Question: which of 12 crystals that contain germanium has a longitudinal speed of sound of 7.13 km/s, within 0.05 km/s? We calculate the longitudinal speed of sound with PET-OMat-S in UPET, one candidate at a time.

Here is the mean nearest-neighbour distance of each candidate, known from earlier calculations:

| candidate | structure | mean nearest-neighbour distance (Å) |
|---|---|---|
| Ti2Ag2SiGe | Pmn2_1 | 2.55 |
| Ni4SiGe3 | Pmn2_1 | 2.34 |
| NiPdSiGe | P2_1/m | 2.37 |
| MoGeO5 | Pmn2_1 | 1.84 |
| Hf3Co3Si2Ge | P-6 | 2.51 |
| Ge2SnTe2Se | P3m1 | 2.85 |
| NiPdSiGe | Pm | 2.38 |
| Ge4Sn | I-4m2 | 2.56 |
| Ge3SnS4 | Cmmm | 2.74 |
| Si5Ge4PbC2 | Cm | 2.15 |
| Ge2SeS | P4/mmm | 2.78 |
| TaNbGe2BiSb | Imm2 | 2.80 |

For crystals that contain germanium, earlier results point one way: a larger mean nearest-neighbour distance mostly comes with a lower longitudinal speed of sound. The choice of candidate follows this.

The first crystal calculated is Ni4SiGe3. Result: 5.31 km/s. The value falls short. A smaller mean nearest-neighbour distance should help, so MoGeO5, at 1.84 Å. It gives 7.16 km/s. This crystal meets the condition, and the search ends here.